The task is to determine the biaxial strain in the (0001) plane that brings the in-plane stress of InSbSe3 (R3m) to −1.59 GPa within 0.20 GPa. All runs use r2SCAN+D3(BJ) in VASP 6.6.1. Only the settings -1.5, -0.75, +0.75 and +1.5 % can be run.

Run 1 at +0.75 %: 0.77 GPa. Value so far: too high. Known behaviour: more stretching needs more tensile stress. Next setting: −1.5 %, result −1.65 GPa. The result meets the target of −1.59 GPa within tolerance. The search ends after two runs.